We wanted to find the pressure at which CdTe (wurtzite) had a lattice parameter c of 7.5861 Å, give or take 0.0060 Å. For that we ran PBE in Quantum ESPRESSO. Only the settings 0, 0.5, 1 and 1.5 GPa are admissible for the calculations.

Our first try was at 0 GPa, which came out at 7.6616 Å.

Since pressure usually shortens the lattice parameters, and our value was too high, we went to 0.5 GPa next. It came out at 7.6285 Å.

Joining the last two results with a straight line pointed to about 1.14 GPa for the target. The run at 1 GPa, the nearest available setting, gave 7.5977 Å.

The direction was right, but we had not gone far enough. We continued to 1.5 GPa, which came out at 7.5689 Å.

We ran out of settings without a match. The neighbouring settings 1 GPa and 1.5 GPa bracketed 7.5861 Å, yet both results missed the tolerance. Of the two, 1 GPa came closest, at 7.5977 Å. Drawing a straight line between them put the target at roughly 1.20 GPa.